# Finding the pressure that gives Nb4P2O (P-6m2) a chosen density

Our goal: tune the pressure until the density of Nb4P2O (P-6m2) comes to 7.20 g/cm³, to within 0.01 g/cm³. Each run is a PBEsol calculation done in VASP. The list of possible settings is short: 0, 2, 4 and 8 GPa. Nothing outside that list can be run.

First we try 2 GPa. The result is 7.01 g/cm³.

The value so far is too low. We know that pressure raises the density, so the next setting should be on the side this points to. That is 8 GPa, and it gives 7.20 g/cm³.

This is close enough to 7.20 g/cm³, and we can stop after two runs.